Determining the biaxial strain in the (001) plane needed for a given minimum direct gap of ZrTiZn2O6 (C2/m)

In this example we ask at which biaxial strain in the (001) plane the minimum direct gap of ZrTiZn2O6 (C2/m) reaches 4.056 eV, within 0.007 eV. We answer the question with calculations using HSEsol in the unnamed code. All structures had been relaxed beforehand, using PBE. In the present case, a calculation can be run at -2, -1, 0, +1 and +2 % only.

We begin at +2 % and obtain 4.154 eV. Since the first run sat at the edge of the available settings and its value was too high, the remaining settings all lie on one side. Of these, +1 % is tried next and gives 4.129 eV.

If we draw a straight line through the last two runs, it meets the target at roughly −1.9 %. We therefore take the nearest available setting, −2 %, and obtain 4.008 eV. A straight line through the last two results reaches the target at about −0.8 %. The nearest available setting is −1 %, which gives 4.056 eV. This is within the tolerance of the target, so the search ends here after four runs.